At what share of In replaced by Al does the maximum zone-centre vibration frequency of InAs (zinc blende) come to 359 cm⁻¹, within a tolerance of 5 cm⁻¹? This is settled by calculations at the PET-OMAD-S level in UPET. Calculations are, however, available only at 0, 25, 50, 75 and 100 %, so the answer must be drawn from these settings alone.

A first calculation at 100 % produces 374 cm⁻¹. At the extreme setting tried first, the value came out too high. This leaves only the settings on one side of it, and of these 50 % is the next to be tried, yielding 340 cm⁻¹. Drawing a straight line through the two most recent results, one expects the target at roughly 78 %. At 75 %, the nearest available setting, the value is 351 cm⁻¹. The search ends without success. Settings 75 % and 100 % are adjacent and bracket the target of 359 cm⁻¹, yet both results fall outside the tolerance. Of these, 75 % comes closest, giving 351 cm⁻¹, and a straight line between the two results would meet the target at roughly 84 %.